Question: which of 12 films that contain indium has a surface energy of 1.75 J/m², within 0.04 J/m²? The surface energy is calculated with PET-OMAD-S+D3(BJ) in UPET, one candidate at a time.

The candidates and their mean nearest-neighbour distance, taken from earlier calculations:

\begin{tabular}{lrrr}
\hline
candidate & crystal structure & film & mean nearest-neighbour distance (Å) \\
\hline
AlGaInP3(11-20) & P3m1 & 4.0 Å & 2.3295 \\
Ga2In3AsP4(010) & Imm2 & 6.1 Å & 2.4386 \\
In2S3(0001) & R-3c & 5.9 Å & 2.4404 \\
In2O3(10-11) & R-3c & 6.9 Å & 2.1027 \\
InAs(110) & zinc blende & 4.3 Å & 2.5928 \\
Ga4InSb5(11-20) & R3m & 4.4 Å & 2.6199 \\
GaInSbAs(11-20) & P3m1 & 8.6 Å & 2.5238 \\
Ga2InN3(100) & Cmc2\_1 & 9.9 Å & 1.9286 \\
InCuO2(10-10) & R-3m & 4.8 Å & 1.8676 \\
Sc2AlInN4(11-20) & P3m1 & 3.5 Å & 1.9390 \\
GaInO3(11-20) & R3c & 7.9 Å & 1.9486 \\
AlInO3(10-10) & P6\_3/mmc & 5.6 Å & 1.8909 \\
\hline
\end{tabular}

Earlier results for films that contain indium show that those with a larger mean nearest-neighbour distance mostly have a lower surface energy. This guides the choice of candidates.

Starting with InAs(110) gives 0.69 J/m².

This is too low, so a crystal with a smaller mean nearest-neighbour distance is next: GaInO3(11-20), with a mean nearest-neighbour distance of 1.9486 Å. It gives 1.62 J/m².

Too low. Moving to a smaller mean nearest-neighbour distance, InCuO2(10-10) (1.8676 Å) is calculated next and gives 1.77 J/m².

This meets the target within the tolerance, and the search among the crystals ends here.